### Finding the pressure at which ZnCu (CsCl type) reaches a set Fermi velocity

At which pressure does the Fermi velocity of ZnCu (CsCl type) come to 13.450 ×10⁵ m/s? The tolerance is 0.008 ×10⁵ m/s. Runs are done with PBE in VASP. Calculations can be done for 0, 2.5, 5, 7.5 and 10 GPa and for no other settings.

Starting point: 5 GPa. Result: 13.534 ×10⁵ m/s. This is too high. One run does not show which way to go, so a second run is made at 7.5 GPa. It gives 13.575 ×10⁵ m/s. Drawing a straight line through the two latest runs points to about -0.1 GPa. So the next run is at 0 GPa, which gives 13.447 ×10⁵ m/s. The value is within the tolerance. The target was 13.450 ×10⁵ m/s. Runs made: three runs.

Below is the full list of runs, kept in the order they were made.

| pressure (GPa) | mean Fermi velocity (×10⁵ m/s) |
|---|---|
| 5 | 13.534 |
| 7.5 | 13.575 |
| 0 | 13.447 |